The goal is a minimum direct gap of 2.170 eV for ZrTiPb2O6 (P4mm), within 0.030 eV. The setting varied is the biaxial strain in the (001) plane. Calculations use LDA in SIESTA 5.4.2. The calculations start from structures that had already been relaxed with r2SCAN. Calculations are restricted to the settings -1.2, 0, +1.2 and +2.4 %.

Run one uses -1.2 %. It yields 2.232 eV. The first run used the setting at one end of the range, and its value is too high. Only settings on one side of it remain. The next run uses +1.2 %. It gives 1.926 eV. Since the target lies between the values at -1.2 % and +1.2 %, the search narrows to that range. The next setting is 0 %. It gives 2.058 eV. Between -1.2 % and 0 % there is no further setting to try. The target of 2.170 eV falls between their two results, but both miss the tolerance. The best available setting is -1.2 %, which gives 2.232 eV. A linear estimate puts the target at roughly -0.8 %.

The table below lists all runs described above, in the order in which they were made.

```
strain (%)  minimum direct gap (eV)
-1.2                          2.232
1.2                           1.926
0                             2.058
```